Target: a maximum atomic spin moment of 3.200 μB for MnFe2Ni3 (P2/m), within 0.006 μB. The biaxial strain in the (001) plane is varied. Runs use PBE in GPAW 26.7.0. Runs are available only at 0, +1, +2 and +3 %.

First run: +3 %, giving 3.240 μB. Since the first value was too high and came from an end setting, the search can only move one way. It moves to +2 %, which gives 3.212 μB. That step was too small. The next run goes further, to +1 %. It gives 3.183 μB. Neither +1 % nor +2 % gives a result within the tolerance, though 3.200 μB lies between the two. The best available is +2 %, which gives 3.212 μB. Interpolating linearly gives about +1.6 % for the target.